**Control of uniaxial stress in Ge2BiSb3Te8 (Cm) by strain along [010] under uniaxial stress**

At which strain along [010] under uniaxial stress does the uniaxial stress of Ge2BiSb3Te8 (Cm) come to 0.80 GPa, within 0.01 GPa? This question is addressed by PBEsol calculations performed with VASP. No settings other than -3, -1.5, +1.5 and +3 % were included in the calculations.

An initial run at −3 % yields −1.29 GPa.

The result to date is too low. It is established that more stretching needs more tensile stress, so the search continues with −1.5 %, for which a value of −0.46 GPa is obtained.

The last two runs, joined by a straight line, indicate a setting of about +0.8 %. The nearest available choice is +1.5 %, returning 0.76 GPa.

Moving further in the same direction, to +3 %, is required, as the last step did not go far enough. The result is 0.79 GPa.

The target is reproduced within the tolerance, and the search terminates at this point.